The following question is considered: at which biaxial strain in the (001) plane is a net spin moment per atom of 0.723 μB obtained for Mn2AsP (Pmn2_1), within 0.006 μB? It is answered by calculations with PBEsol in Quantum ESPRESSO 7.5. The settings open to calculation are restricted to -3, -1.5, 0, +1.5 and +3 %.

The search is begun at 0 %, where 0.740 μB is obtained. This value is too high. Since a single run does not show in which direction to proceed, a second run is made at -3 %. It gives 0.686 μB.

If the last two runs are joined by a straight line, the target is reached at about -0.9 %. The nearest setting that can be used is -1.5 %, where the value is 0.711 μB. Between -1.5 % and 0 %, which are adjacent among the available settings, the result passes through the target of 0.723 μB. Neither setting, however, gives a value within the tolerance. The nearest value, 0.711 μB, is found at -1.5 %, and a straight line between the two results meets the target at about -0.9 %.